## The work function of Zn (hcp) as a function of thickness of a film with (0001) faces

To pin down the thickness of a film with (0001) faces at which Zn (hcp) had a work function of 4.238 eV, within 0.010 eV, a series of PBEsol runs was made in GPAW. Before these calculations, the crystal structures had been relaxed with PBE. Only a fixed set of settings was available for the simulations: 4.9, 7.4, 9.9 and 12.4 Å.

The initial run was made at 7.4 Å and gave 4.399 eV.

The value was above the target, but one run gave no direction, so the next was made at 12.4 Å, giving 4.236 eV.

That settled it. The result lay within the tolerance, and two runs had been enough.